The goal is the thickness of a film with (10-10) faces that brings the mean nearest-neighbour distance of Nb2AlC (P6_3/mmc) to 2.2681 Å, with a tolerance of 0.0030 Å. The runs use SevenNet-0 in SevenNet. The available runs cover 5.4, 8.1, 10.8 and 13.5 Å and no other settings.

We start at 13.5 Å and obtain 2.3303 Å. The first run uses a setting at the end of the available range and gives a value that is too high. Only settings on one side remain, so the next run uses 10.8 Å, which gives 2.3272 Å.

The last step moved in the right direction but not far enough, so the next run goes further, to 5.4 Å. It gives 2.2670 Å. This value falls within the tolerance, and the search concludes.